Calculations with PET-OMat-S in UPET 0.3.1 are used to search 10 crystals of three elements for one whose mean nearest-neighbour distance comes to 2.10 Å, allowing a deviation of 0.03 Å, with one candidate calculated at a time. For all candidates the mean atomic mass is known in advance, as the following table shows.

```
candidate  structure  mean atomic mass (u)
TiMo2N3     P6_3/mmc                 46.96
Zr3Hf2Ga       P-6m2                116.73
AlSbP2         P-4m2                 52.67
MgBe2As2       P-3m1                 38.43
DyFePt4        P-6m2                166.44
AlIn2N3         P3m1                 49.77
VAl3O6            R3                 22.79
Mg5CdSe6          Cm                 58.98
AlSbP2           R3m                 52.67
MnZnNi2         Pmmm                 59.43
```

Earlier results for crystals of three elements show that those with a higher mean atomic mass mostly have a larger mean nearest-neighbour distance, and this trend guides the choice of candidates. The search opens with Mg5CdSe6, for which the mean nearest-neighbour distance comes to 2.60 Å. Since this is too high, a crystal with a lower mean atomic mass is taken next: VAl3O6, with a mean atomic mass of 22.79 u, which gives 1.89 Å. Drawing a straight line through the two most recent results places the target near a mean atomic mass of 33.49 u, so MgBe2As2, the closest of those left at 38.43 u, is calculated next and yields 2.40 Å. Across the three runs carried out, no crystal met the requirement. The guiding rule and the values already obtained indicate that the desired mean atomic mass should lie between 22.79 u and 38.43 u, and because none of the untried candidates falls inside these bounds, the search was brought to an end. The nearest value was found for VAl3O6, namely 1.89 Å.